In this exercise, we look for the pressure at which LaYO3 (P3m1) has a lattice parameter c of 6.0168 Å, to within 0.0080 Å. The calculations use PBE in CP2K 2026.2. The settings you can choose from are 0, 1.5, 3 and 6 GPa, and nothing in between can be run.

The first run, at 0 GPa, gives 6.0639 Å. So far the value is too high. Since pressure usually shortens the lattice parameters, the next run uses 3 GPa, which gives 5.9814 Å.

A straight line through the last two runs reaches the target at about 1.7 GPa. The nearest available setting is 1.5 GPa, which gives 6.0216 Å. That meets the target of 6.0168 Å within the tolerance, and the search ends.

The table gives the complete set of runs described above, from first to last.

| pressure (GPa) | c (Å) |
|---|---|
| 0 | 6.0639 |
| 3 | 5.9814 |
| 1.5 | 6.0216 |